# Search for an ionisation energy target among films that contain tellurium

This section searches 14 films that contain tellurium for an ionisation energy of 4.762 eV within 0.060 eV, calculating one candidate after another with PBEsol in GPAW 26.7.0.

Earlier calculations give the following values of band gap for the candidates.

| candidate | crystal structure | film | band gap (eV) |
|---|---|---|---|
| Ge3SnTe4(010) | Cm | 8.4 Å | 0.45 |
| Mg2Zn3Te5(100) | Imm2 | 4.4 Å | 2.57 |
| CdTe(110) | – | 14 Å, Te at the surface | 1.22 |
| CdPbTeSe(11-20) | P3m1 | 9.2 Å | 1.30 |
| Cd5Te4Se(010) | R3m | 4.5 Å | 1.95 |
| SiTe2(110) | I-42d | 6.7 Å | 1.01 |
| HgZnTe2(11-20) | P3m1 | 4.4 Å | 2.12 |
| BaAl2Te4(100) | I422 | 8.5 Å | 2.05 |
| Zn2TeS(11-20) | P3m1 | 6.1 Å | 2.10 |
| Zn2TeSe(110) | – | 8 Å, Te at the surface | 1.66 |
| Pb2TeSe(100) | C2/m | 21.7 Å | 0.38 |
| RbTlTe(010) | Pnma | 10.2 Å | 1.28 |
| ZnCdTeSe(11-20) | P3m1 | 8.6 Å | 1.68 |
| Ge5Te4S(010) | Cm | 8.2 Å | 0.58 |

The choice is guided by earlier results for films that contain tellurium, in which a larger band gap was mostly accompanied by a higher ionisation energy. The first run, on Ge5Te4S(010), yields 4.686 eV. The value is below the target, which calls for a larger band gap. CdTe(110), at 1.22 eV, gives 5.243 eV. The value is above the target, which calls for a smaller band gap. SiTe2(110), at 1.01 eV, gives 5.160 eV. Search for 4.762 eV: closed without a match. The band gap sought lies between 0.58 eV and 1.01 eV, as inferred from the results so far and from the search rule. No remaining candidate lies in that interval. Best result: 4.686 eV, for Ge5Te4S(010).